In this exercise, the minimum direct gap of 9 crystals of space group P3m1 is calculated one at a time with PBEsol in Quantum ESPRESSO until one comes within 0.090 eV of 0.972 eV. The mean atomic mass of each candidate is already known and is listed below:

| candidate | mean atomic mass (u) |
|---|---|
| SiSnC2 | 42.7 |
| Al2Ga2AsP3 | 45.2 |
| Ga3InN4 | 47.5 |
| Y3Al2GaN6 | 39.5 |
| MgCdTeSe | 85.8 |
| La2YAlO6 | 49.0 |
| Mg4SiGeO8 | 23.3 |
| Al2In6AsP7 | 64.7 |
| ZnCd3TeSe3 | 95.9 |

Earlier results for crystals of space group P3m1 show that those with a higher mean atomic mass mostly have a smaller minimum direct gap, and this guides the choice.

We start with Mg4SiGeO8. Its minimum direct gap comes out as 3.926 eV. The result is too high, so the search moves to a higher mean atomic mass. For ZnCd3TeSe3, with 95.9 u, the value is 0.455 eV. Taking a straight line through the last two points, the target falls at a mean atomic mass of about 85.1 u. Nearest among the rest is MgCdTeSe at 85.8 u, giving 0.755 eV. That is too low, so the next candidate should have a lower mean atomic mass: Al2In6AsP7, with 64.7 u. It gives 0.921 eV. That is within the tolerance, so this crystal is the answer, found after four runs.